The pressure at which Pt (fcc) reaches a chosen Fermi velocity

At which pressure does Pt (fcc) have a Fermi velocity of 4.47 ×10⁵ m/s, within 0.02 ×10⁵ m/s? To find out, we run PBEsol calculations in the unnamed plane-wave code at several settings. Calculations are available only at 0, 5, 10 and 20 GPa, so the answer has to be chosen from among these settings.

At 0 GPa, the first run gives a value of 4.38 ×10⁵ m/s. We started at one end of the available settings, and the value there is too low. Only the settings on the opposite side can help, so the next run uses 5 GPa and yields 4.48 ×10⁵ m/s. This is within the tolerance, so the search ends here after two runs.